Adjusting biaxial strain in the (001) plane to reach a specified mean nearest-neighbour distance in Al2Pt (I4/mmm)

Target: a mean nearest-neighbour distance of 2.5972 Å (tolerance 0.0010 Å) for Al2Pt (I4/mmm), to be reached by adjusting the biaxial strain in the (001) plane. Method r2SCAN, code unnamed. Calculations are limited to -3, -2, -1 and 0 %.

Starting at 0 % gives 2.5865 Å.

Because the first run sat at the edge of the range and its value was too low, the search can only move in one direction. -1 % is next and yields 2.5974 Å.

That meets the target of 2.5972 Å. Search complete.

By interpolation, the setting for exactly 2.5972 Å is about -0.98 %.